The aim is to identify the biaxial strain in the (0001) plane for which LuScO3 (P3m1) exhibits a band gap of 3.509 eV within 0.004 eV. The calculations employ LDA as implemented in GPAW. Calculations could be carried out only at 0, +0.8, +1.6 and +2.4 %.

The first run, at 0 %, gives 3.593 eV.
A result that is too high at the outermost setting leaves only one direction open. The subsequent run therefore used +1.6 %, for which the value was 3.537 eV.
The straight line through the preceding two runs meets the target at roughly +2.40 %. At the nearest available setting, +2.4 %, the result is 3.511 eV.
The value thus meets the target of 3.509 eV within the stated tolerance, and the search ends here after three runs.

The runs described above are listed below in the order in which they were carried out.

| strain (%) | band gap (eV) |
|---|---|
| 0 | 3.593 |
| 1.6 | 3.537 |
| 2.4 | 3.511 |